Search over biaxial strain in the (0001) plane for a chosen band gap of MgMoN2 (P6_3/mmc)

Question: at which biaxial strain in the (0001) plane does the band gap of MgMoN2 (P6_3/mmc) reach 0.373 eV, within 0.030 eV? Answered with PBEsol calculations in FLEUR. Only the settings -2, -1, 0, +1 and +2 % are open for runs.

First run at -2 %: 0.932 eV. First run at an extreme setting: the value is too high. All remaining settings lie on one side of it. Next is -1 %, with a result of 0.922 eV. Still short of the target. Going further, to 0 %, gives 0.735 eV. A straight line through the last two runs reaches the target at about +1.9 %. Nearest available setting: +2 %, giving 0.380 eV. That lies close enough to the target of 0.373 eV, and the search stops here after four runs.

The full set of runs follows, in order of execution.

```
strain (%)  band gap (eV)
-2                  0.932
-1                  0.922
0                   0.735
2                   0.380
```